Here the goal is a lattice parameter a of 7.22 Å for CrW2MoO12 (Imm2), within 0.02 Å, and the setting to vary is pressure. All runs use PET-MAD-S 1.6 in UPET. Keep in mind that calculations could only be done for 0, 4, 8 and 16 GPa.

Starting at 0 GPa, the result is 7.31 Å. The value so far is too high. Since pressure usually shortens the lattice parameters, the next setting to try is 8 GPa, which gave 7.27 Å. From a linear estimate through the last two runs, the target should be near 18.0 GPa. The closest available setting, 16 GPa, gives 7.19 Å. Neither 8 GPa nor 16 GPa gets within tolerance, although 7.22 Å lies between their results and no setting sits between them. Best of the two is 16 GPa with 7.19 Å. Linear interpolation suggests the target corresponds to about 13.0 GPa.